# Reaching a set work function in VB2 (P6/mmm) by adjusting the thickness of a film with (11-20) faces

For VB2 (P6/mmm), the thickness of a film with (11-20) faces is varied until the work function reaches 5.316 eV within 0.003 eV. Each run is an MS2 calculation in GPAW 26.7.0. For the crystal structures, a prior relaxation with PBE was used. At present, the runs are limited to 4.5, 6, 7.5 and 9 Å.

Starting at 4.5 Å gives a value of 5.324 eV. A first run at the edge of the range gave a value that was too high. Because settings remain on one side only, 7.5 Å is tried next. It gives 5.165 eV. With the target somewhere between 4.5 Å and 7.5 Å, the next choice is 6 Å, which gives 5.316 eV. The run at 6 Å meets the target with 5.316 eV. In total, three runs were needed.

All runs from the description above are collected here in the order of execution.

```
thickness (Å)	work function (eV)
4.5	5.324
7.5	5.165
6	5.316
```